To locate the pressure at which NbB2 (P6/mmm) attains a volume per atom of 9.09 Å³ within 0.01 Å³, we performed rSCAN calculations in VASP at several settings. Only the settings 0, 2.5, 5 and 10 GPa are admissible in the runs, which means that the search proceeds over these values alone.

Starting at 2.5 GPa, we obtain 9.13 Å³.

As the current result is too high and pressure lowers the volume per atom, the search continues on the side this indicates, with 5 GPa. That run gives 9.06 Å³.

Between the neighbouring settings 2.5 GPa and 5 GPa the result passes the target of 9.09 Å³, but neither lies within the tolerance, so no setting is found. The nearest is 5 GPa, which gives 9.06 Å³. A linear interpolation between the two results reaches the target at roughly 3.9 GPa.